### The volume per atom of BeGeTeC (I2_12_12_1) as a function of the strain along [100] under uniaxial stress

To determine the strain along [100] under uniaxial stress at which BeGeTeC (I2_12_12_1) attains a volume per atom of 16.77 Å³, within 0.01 Å³, a series of r2SCAN calculations was carried out in VASP. Only the settings -2.4, -1.6, -0.8 and 0 % can be examined, as the runs are restricted to these values.

At 0 %, the initial run yields 16.86 Å³. It is known that stretching a crystal usually gives it more volume. As the result so far was too high, the search continued with −0.8 %, yielding 16.81 Å³. A linear estimate based on the two most recent runs places the target near −1.44 %, so the next calculation is made at −1.6 %, the closest available setting. It yields 16.77 Å³. This lies within the tolerance, and the search ended there.

A summary of every run described above, listed in chronological order, is provided in the table below.

```
strain (%)  volume per atom (Å³)
0                          16.86
−0.8                       16.81
−1.6                       16.77
```